### Adjusting the pressure to set the maximum zone-centre phonon frequency without LO shift of FeNi3 (Cu3Au type)

We determine, through calculations with MACE-MPA-0 in MACE 0.3.16, the pressure at which the maximum zone-centre phonon frequency without LO shift of FeNi3 (Cu3Au type) equals 280.5 cm⁻¹ within 2.0 cm⁻¹. Only the settings 0, 2.5, 5 and 7.5 GPa were available for the calculations, and any answer must be drawn from them.

Starting at 0 GPa, the calculation returns 267.7 cm⁻¹. With the first run at a limit of the range and its value too low, the search could move in one direction only. It turned next to 5 GPa, and the result was 284.9 cm⁻¹. Since the target falls between the values at 0 GPa and 5 GPa, we try 2.5 GPa, which lies in between, and obtain 276.4 cm⁻¹. The search ended without a match. The target of 280.5 cm⁻¹ lies between the results for 2.5 GPa and 5 GPa, which are adjacent among the available settings, yet both miss it by more than the tolerance. The nearest result is 276.4 cm⁻¹, for 2.5 GPa, and linear interpolation places the target at about 3.7 GPa.